This search goes through 12 crystals that contain strontium to find one with a transverse speed of sound of 2.71 km/s, within 0.06 km/s. The transverse speed of sound is calculated with MACE-MPA-0 in MACE 0.3.16, one candidate at a time. Here is the mean nearest-neighbour distance of every candidate, taken from earlier calculations:

| candidate | structure | mean nearest-neighbour distance (Å) |
|---|---|---|
| SrTiO2 | R3m | 2.055 |
| SrLi3AuSb2 | R3m | 2.839 |
| Sr3SiO | Pm-3m | 2.732 |
| Sr2LiReO6 | Fm-3m | 2.096 |
| SrGa3 | Cu3Au type | 3.216 |
| SrHfZnCd3Sb4 | Pm | 2.919 |
| Sr3PbO | Pm-3m | 2.810 |
| SrLiNb2O6 | Cmmm | 2.137 |
| SrHgPCl | Pmm2 | 2.719 |
| SrCdSn2O6 | R3 | 2.139 |
| SrZrAl4Pd4 | P4mm | 2.618 |
| Sr2MgPd2 | C2/c | 2.939 |

Since earlier results for crystals that contain strontium show that a larger mean nearest-neighbour distance mostly comes with a lower transverse speed of sound, the mean nearest-neighbour distance gives us a hint about where to look. Starting with Sr2LiReO6, the calculation yields 2.79 km/s. Because the result is too high, we choose SrLiNb2O6, whose mean nearest-neighbour distance of 2.137 Å is larger. Its result is 4.07 km/s. This time the rule of thumb did not hold: SrLiNb2O6 took us further from the target. Clearly the mean nearest-neighbour distance is not the only factor, so we go on. Because the result is too high, we choose SrLi3AuSb2, whose mean nearest-neighbour distance of 2.839 Å is larger. Its result is 1.78 km/s. A straight line through the last two results puts the target at a mean nearest-neighbour distance of about 2.554 Å. Among the crystals left, SrZrAl4Pd4 comes nearest (2.618 Å), and it gives 1.89 km/s. Because the result is too low, we choose SrCdSn2O6, whose mean nearest-neighbour distance of 2.139 Å is smaller. Its result is 2.69 km/s. This crystal matches the target, which ends the search after five runs.